## Searching crystals that contain magnesium for a wanted elastic constant C11

Among 8 crystals that contain magnesium, I searched for one with an elastic constant C11 of 193 GPa, to within 5 GPa, calculating candidates one by one with vdW-DF-C09 in SIESTA.

I list the formation energy of each candidate here, as known from earlier calculations.

```
candidate,structure,formation energy (eV/atom)
Mg3P2,P-3m1,-0.66
MgHgO2,R-3m,-1.75
LiMg2Ag,Heusler,-0.20
MgSnN2,P3m1,-0.52
LiMg2Ga,Heusler,-0.19
LiMg2Zn,Heusler,-0.11
MgAg,CsCl type,-0.25
MgGeN2,R-3m,-0.74
```

For crystals that contain magnesium, earlier results suggest that the elastic constant C11 is mostly lower when the formation energy is higher. I pick the next candidate with this in mind. The first candidate is LiMg2Ga, and its elastic constant C11 comes out as 56 GPa. The value falls short, so the next candidate is MgGeN2, with the lower formation energy of −0.74 eV/atom. I get 439 GPa. Going by a straight line through the last two results, the target lies near a formation energy of −0.39 eV/atom. The closest remaining candidate is MgSnN2, at −0.52 eV/atom, which gives 196 GPa. This is the crystal I was looking for.